The aim is to identify, among 15 crystals that contain aluminium, one whose band gap equals 4.5 eV within 0.2 eV. Each candidate is calculated separately in SIESTA 5.4.2 using LDA. The structural parameters on which these values rest were obtained in an earlier relaxation with PBE.

The table below gives the known mean atomic mass for every candidate.

```
candidate             mean atomic mass (u)
AlCoCu2 (R3m)                         53.3
AlAg (P4/mmm)                         67.4
YAl3O6 (Cm)                           26.6
SrTiAl2O6 (P4/mmm)                    28.5
AlIn2AsN4 (Pm)                        48.4
Al2SbAs (R3m)                         62.7
YScAl4N6 (Cm)                         27.2
Al2SbP (Cm)                           51.7
ScAlO3 (R3c)                          24.0
Al2AsP (R3m)                          40.0
MgAl (R-3m)                           25.6
MgZnAl4O8 (F-43m)                     23.3
Al5GaP6 (C2/m)                        32.5
Al3GaO6 (Cm)                          24.7
AlGaInSbAs2 (Pmn2_1)                  80.5
```

Earlier results for crystals that contain aluminium show that those with a higher mean atomic mass mostly have a smaller band gap. This trend guides the choice of the next candidate. Calculated first, Al2SbP gives a band gap of 0.8 eV. With the value too low, MgZnAl4O8 is chosen next for its lower mean atomic mass of 23.3 u. The calculation returns 4.4 eV. The deviation from the target is within the tolerance, which identifies this crystal as the one sought.